This section traces a search for the pressure at which the lattice parameter c of CdTe (wurtzite) equals 7.61 Å, within 0.01 Å, based on PBE calculations performed in VASP 6.6.1. Calculations are available only at the following settings: 0, 0.5, 1 and 1.5 GPa.

The search opens with a run at 0 GPa, which gives 7.67 Å. The current value is too high, and the physics offers a clear guide here: pressure usually shortens the lattice parameters. Following this, the search turns to 0.5 GPa, where the value is 7.63 Å. The direction was correct, though the step was not large enough. At 1 GPa, further on, the value is 7.60 Å. With the result now inside the tolerance, the search ends. It required three runs in all. Between the calculated points, exactly 7.61 Å corresponds to roughly 0.833 GPa.